For Si3Ge4Sn (P-4m2), the strain along [001] under uniaxial stress is to be found at which the uniaxial stress comes to -0.525 GPa ± 0.100 GPa. Each setting is calculated with GFN1-xTB in tblite 0.8.0. Calculations are available only at the following settings: -1.6, -0.8, +0.8 and +1.6 %.

We begin at +1.6 %, which yields 1.051 GPa. The value so far is too high. Since more stretching needs more tensile stress, the next run moves to +0.8 %, which gives 0.521 GPa. The last two runs, joined by a straight line, point to roughly -0.78 %. The closest setting that can be used is -0.8 %, and it yields -0.499 GPa. That is within the tolerance, and no further run is needed.